# On the choice of biaxial strain in its plane that gives HfPt3Se8 (single layer) a desired minimum direct gap

For HfPt3Se8 (single layer), the aim is to find the biaxial strain in its plane at which the minimum direct gap comes to 0.909 eV within 0.008 eV. Calculations with PBEsol, carried out in GPAW 26.7.0, settle the matter. At our disposal are runs at the settings 0, +0.8, +1.6 and +2.4 % and at no others, and it is within this set that the answer has to be found.

A first calculation at +2.4 % yields 0.958 eV. The search began at an end of the available settings, where the result proved too high. With every remaining option on the opposite side, the natural next step was +0.8 %, and it produced 0.855 eV. A straight line through the last two runs reaches the target at about +1.64 %. The nearest available setting is +1.6 %, which gives 0.909 eV. That is close enough to 0.909 eV, so no further run is needed.